Pressure as a route to a target lattice parameter c in Rb4PdPtF12 (R-3m)

Calculations with PBE in VASP are used to find at which pressure the lattice parameter c of Rb4PdPtF12 (R-3m) comes to 30.507 Å, within 0.100 Å. Runs could be performed at 0, 1.5, 3 and 6 GPa and at no other settings.

A first calculation at 3 GPa gives 29.150 Å. Here the value was too low, and pressure usually shortens the lattice parameters. The next setting chosen on that basis was 1.5 GPa, giving 29.703 Å.

By a linear estimate from the last two runs, the target lies at about -0.7 GPa. At 0 GPa, the nearest setting available, the value is 30.478 Å. So 0 GPa is the answer, with a value of 30.478 Å, found after three runs.